### Selection from crystals of three elements on the basis of effective electron mass

Which of 12 crystals of three elements has an effective electron mass of 0.178 mₑ, within 0.040 mₑ, was determined by calculating the effective electron mass of the candidates one by one with r2SCAN in the unnamed plane-wave code.

Below, the minimum direct gap known from earlier calculations is tabulated for each of the candidates.

```
candidate	minimum direct gap (eV)
Pb6TeSe5 (P3m1)	1.16
HfRhBi (half-Heusler)	0.52
NbInO4 (Cmmm)	2.53
TaVO4 (Cmc2_1)	1.73
AlGaS3 (R-3)	2.32
Ga4InN5 (R-3m)	1.51
HfGeO4 (I4_1md)	2.71
Y2Si2Se7 (C2/m)	1.40
LuNiSb (half-Heusler)	1.35
HfGeO4 (P-6m2)	5.08
YNbO4 (C2/m)	4.36
AgPO3 (Fd-3m)	1.44
```

Earlier results for crystals of three elements show that those with a larger minimum direct gap mostly have a larger effective electron mass. This trend was used to guide the choice of candidates.

1. Initially, AgPO3 was calculated, and its effective electron mass was found to be 0.321 mₑ.
2. The result lay above the target. Accordingly, a candidate with a smaller minimum direct gap was selected, namely Pb6TeSe5 (1.16 eV), which gave 0.248 mₑ.
3. A straight line through the last two results put the target at a minimum direct gap of about 0.89 eV. Of the candidates left, HfRhBi came nearest, at 0.52 eV, and gave 0.159 mₑ.

This crystal matches the target of 0.178 mₑ within the tolerance and was accordingly taken as the result of the search.